The aim is a bulk modulus of 73.30 GPa, within 2.00 GPa, among 10 crystals of three elements. Each candidate gets its own PBEsol calculation in SIESTA 5.4.2. The table below collects the mean nearest-neighbour distance of each candidate, known from previous calculations.

| candidate | structure | mean nearest-neighbour distance (Å) |
|---|---|---|
| CaCuSe2 | P4/mmm | 2.59 |
| KSnSb | P6_3mc | 3.11 |
| LiSbTe2 | R-3m | 3.01 |
| ZrAlAu | half-Heusler | 2.71 |
| LiMgBi | half-Heusler | 2.94 |
| Cd3PbS4 | Pm-3m | 2.78 |
| Ca2PCl | R-3m | 2.85 |
| AlInP2 | P-4m2 | 2.43 |
| HgCdSe2 | P6_3mc | 2.67 |
| Mg3ZnSe4 | C2/m | 2.70 |

For crystals of three elements, past results show a larger mean nearest-neighbour distance usually together with a lower bulk modulus. Candidates are picked accordingly.

The search starts with CaCuSe2, whose bulk modulus comes out at 53.85 GPa.

Since this falls short, a candidate with a smaller mean nearest-neighbour distance is chosen: AlInP2 (2.43 Å), which returns 74.85 GPa.

That matches the target within tolerance, and the search ends with this crystal.